Searching crystals of space group P-6m2 for a target maximum zone-centre phonon frequency without LO shift

Which of 10 crystals of space group P-6m2 has a maximum zone-centre phonon frequency without LO shift of 282.8 cm⁻¹, within 20.0 cm⁻¹? The maximum zone-centre phonon frequency without LO shift is calculated with PBEsol in Quantum ESPRESSO 7.5 for one candidate at a time. The bulk modulus of the candidates, as obtained in earlier calculations, is summarised in the following table.

| candidate | bulk modulus (GPa) |
|---|---|
| Ba3Te2Se | 33.55 |
| TiTa2CN2 | 311.68 |
| Al3Ag | 92.47 |
| NiRh3 | 276.40 |
| Sr3Te2Se | 37.54 |
| Ca3Te2Se | 42.87 |
| Y2ScAlO6 | 171.65 |
| RbBa2PCl2 | 24.67 |
| TaNbC2 | 298.78 |
| Ta2NbN3 | 353.67 |

Earlier results for crystals of space group P-6m2 show that those with a higher bulk modulus mostly have a higher maximum zone-centre phonon frequency without LO shift. This guides the choice of candidates.

Starting with Y2ScAlO6, the maximum zone-centre phonon frequency without LO shift is found to be 824.8 cm⁻¹.

To bring the value down, the next candidate is RbBa2PCl2, with a lower bulk modulus of 24.67 GPa. Its result is 247.3 cm⁻¹.

A straight line through the previous two results reaches the target at a bulk modulus of about 33.71 GPa. Calculating Ba3Te2Se, the closest remaining candidate at 33.55 GPa, gives 140.6 cm⁻¹.

With Ba3Te2Se, the result moved away from the target. The bulk modulus is therefore not all that counts, and further candidates are needed. To raise the value, the next candidate is Al3Ag, with a higher bulk modulus of 92.47 GPa. Its result is 301.8 cm⁻¹.

This crystal matches the target 282.8 cm⁻¹, so the search stops here after four runs.